Here we have 13 crystals that contain selenium, and we want the one whose volume per atom is 30.54 Å³, within 0.50 Å³. We'll compute volume per atom candidate by candidate with PET-MAD-S 1.6+D3(BJ) in UPET. What we do know up front is the mean atomic mass of every candidate:

\begin{tabular}{lrr}
\hline
candidate & structure & mean atomic mass (u) \\
\hline
InSe & R3m & 96.90 \\
Cd2TeSe & P-4m2 & 107.85 \\
Bi2Sb2Te5Se & Cm & 137.85 \\
Ga2In2TeSeS2 & P3m1 & 79.97 \\
Cs2HgSe2 & Pbam & 124.87 \\
Zn2SeS & P-4m2 & 60.45 \\
PtSnSe2S2 & Pm & 89.31 \\
In4Se3S & Pmn2\_1 & 91.03 \\
W2Se3S & P-6m2 & 106.11 \\
Sb4Te3Se3 & Pmn2\_1 & 110.68 \\
Ga4Se3S & P-6m2 & 68.48 \\
NaAgSe & P4/nmm & 69.94 \\
Bi3SbTe3Se3 & Pm & 136.84 \\
\hline
\end{tabular}

Looking at earlier results for crystals that contain selenium, we see that a higher mean atomic mass usually comes with a larger volume per atom. That tells us where to look.

1. First up is Bi2Sb2Te5Se: 32.98 Å³.
2. Too high. Next is Cs2HgSe2, whose mean atomic mass is lower at 124.87 u, and it gives 40.24 Å³.
3. So Cs2HgSe2 took us further from the target, even though mean atomic mass said otherwise. Mean atomic mass is only a rough guide, and the search continues. Since the result is above the target, we pick PtSnSe2S2 with its lower mean atomic mass of 89.31 u. That gives 22.16 Å³.
4. The linear estimate from the last two results says mean atomic mass should be about 105.79 u. We take W2Se3S, with 106.11 u, the closest left, and get 20.01 Å³.
5. So W2Se3S took us further from the target, even though mean atomic mass said otherwise. Mean atomic mass is only a rough guide, and the search continues. Since the result is below the target, we pick Sb4Te3Se3 with its higher mean atomic mass of 110.68 u. That gives 30.57 Å³.

We can stop here. Sb4Te3Se3 has 30.57 Å³, which meets the target of 30.54 Å³, after five runs.